The goal is a density of 6.3 g/cm³, to within 0.3 g/cm³, among 12 crystals of space group P2/m. Candidates are calculated one after another with PET-OMat-S in UPET. Already available for every candidate is its mean atomic mass:

```
candidate   mean atomic mass (u)
Al3Ni2Ag                   51.03
ZrHf3S8                    73.60
BaSrMg4Sb4                 80.92
CrMoC2S2                   39.35
CrCoB8                     19.74
SrMgZnN2                   41.06
TaNbC                      95.29
TaW5                      183.36
Zr2HfTiN4                  58.10
Sc2AlGaN4                  30.33
Fe5Co2Ni3                  57.32
FeCoNiPt                   92.14
```

Guide for the choice: in earlier results for crystals of space group P2/m, the density was mostly higher where the mean atomic mass was higher. Starting with TaNbC, the density comes out at 11.2 g/cm³. Above the target. Next is Al3Ni2Ag, whose mean atomic mass is lower at 51.03 u, with a result of 6.2 g/cm³. It meets the target 6.3 g/cm³, and the search ends with this crystal.